## A screen of crystals that contain hafnium for a chosen maximum zone-centre phonon frequency without LO shift

We have 10 crystals that contain hafnium. We want one whose maximum zone-centre phonon frequency without LO shift is 648 cm⁻¹, give or take 20 cm⁻¹. The maximum zone-centre phonon frequency without LO shift comes from PET-MAD-S 1.6 calculations in UPET, one crystal after another.

Here is the mean nearest-neighbour distance for each candidate, taken from earlier calculations.

| candidate | structure | mean nearest-neighbour distance (Å) |
|---|---|---|
| Li2HfWS6 | R3 | 2.358 |
| HfTa2NbC4 | Cm | 2.235 |
| Hf2TaC3 | I4/mmm | 2.262 |
| HfMo2N3 | C2/m | 2.184 |
| Hf2MoN3 | P-3m1 | 2.209 |
| HfTa2Nb3C6 | Cm | 2.234 |
| HfVRe | Imma | 2.735 |
| Hf3Ge2PbC2 | Cmm2 | 2.277 |
| Hf7Nb2 | P-6m2 | 2.898 |
| Hf2GeN4 | Pm | 1.941 |

For crystals that contain hafnium, a larger mean nearest-neighbour distance mostly means a lower maximum zone-centre phonon frequency without LO shift. We use this to choose the next candidate.

The search begins with Hf2GeN4, which gives 882 cm⁻¹.

This is too high. So the next crystal should have a larger mean nearest-neighbour distance. We take HfTa2NbC4, with mean nearest-neighbour distance 2.235 Å. It gives 649 cm⁻¹.

The result is within the tolerance of the target. We have found the crystal.